## Screening of crystals that contain aluminium for a target effective hole mass

The task is to find which of 14 crystals that contain aluminium has an effective hole mass of 0.797 mₑ, within 0.080 mₑ. Single-candidate runs with RPBE in SIESTA are used.

Values of the minimum direct gap from earlier calculations are given for each candidate in the table below.

| candidate | minimum direct gap (eV) |
|---|---|
| Al2SbAs (P-4m2) | 0.80 |
| Al3As2P (Imm2) | 1.77 |
| AlGaInP3 (P3m1) | 1.04 |
| AlInAs2 (R3m) | 0.31 |
| Al3SbAsP (P3m1) | 0.62 |
| AlGa5N6 (Cm) | 1.99 |
| Ba2NbAlO6 (Fm-3m) | 2.88 |
| ScAlO3 (C2/m) | 4.26 |
| Al6InSb7 (R3m) | 0.66 |
| YAlO3 (cubic perovskite) | 3.51 |
| AlGaO3 (R3m) | 2.70 |
| YAlGaN3 (Imm2) | 1.24 |
| Al2O3 (R-3c) | 5.71 |
| ScAl2InO6 (R3) | 3.16 |

In earlier results for crystals that contain aluminium, minimum direct gap and effective hole mass mostly rise together, with a larger minimum direct gap corresponding to a larger effective hole mass. Candidates are chosen accordingly. Run 1: Ba2NbAlO6, effective hole mass 1.208 mₑ. This is too high, so a crystal with a smaller minimum direct gap is next: AlGa5N6, with a minimum direct gap of 1.99 eV. It gives 0.436 mₑ. By a linear estimate, the target corresponds to a minimum direct gap of roughly 2.41 eV. Of those left, AlGaO3, at 2.70 eV, is the closest and yields 0.795 mₑ. This is within the tolerance of the target, so this crystal is the one sought.